Adjusting the pressure to set the maximum zone-centre phonon frequency without LO shift of Ga2AsP (R3m)

For Ga2AsP (R3m), the question is which pressure brings the maximum zone-centre phonon frequency without LO shift to 354.69 cm⁻¹, within 0.60 cm⁻¹. Runs with PBEsol in VASP settle it. Calculations are available only at the following settings: 0, 0.5, 1, 1.5 and 2 GPa.

We begin at 0 GPa and obtain 350.38 cm⁻¹.

Because the opening run used a setting at the end of the range and fell short, every remaining candidate lies on a single side of it. We take 0.5 GPa next and obtain 353.19 cm⁻¹.

A straight line through the last two points meets the target at about 0.77 GPa. The nearest available setting, 1 GPa, yields 356.02 cm⁻¹.

The available settings do not allow the target of 354.69 cm⁻¹ to be met within the tolerance. The two neighbouring settings 0.5 GPa and 1 GPa bracket it, and 1 GPa comes nearer, with 356.02 cm⁻¹. A straight line between their results meets the target at about 0.77 GPa.

Taken together, the runs just described form the sequence shown in the table below.

| pressure (GPa) | max. phonon at Γ, no LO shift (cm⁻¹) |
|---|---|
| 0 | 350.38 |
| 0.5 | 353.19 |
| 1 | 356.02 |